Tuning the volume per atom of Ga6PN5 (P31m) by biaxial strain in the (0001) plane

The question is: what biaxial strain in the (0001) plane brings the volume per atom of Ga6PN5 (P31m) to 12.579 Å³, to within 0.010 Å³? The calculations use PBEsol in the unnamed plane-wave code. Runs can be done at 0, +0.5, +1 and +1.5 %, and at no other setting.

Run 1 is at +1 % and gives 12.775 Å³.

The next run uses +0.5 % and gives 12.679 Å³. This choice follows from two facts: the value so far is too high, and stretching a crystal usually gives it more volume.

A straight line through the last two runs reaches the target at about -0.02 %. The nearest available setting is 0 %, and it gives 12.583 Å³.

This result is within the tolerance, and the search ends after three runs.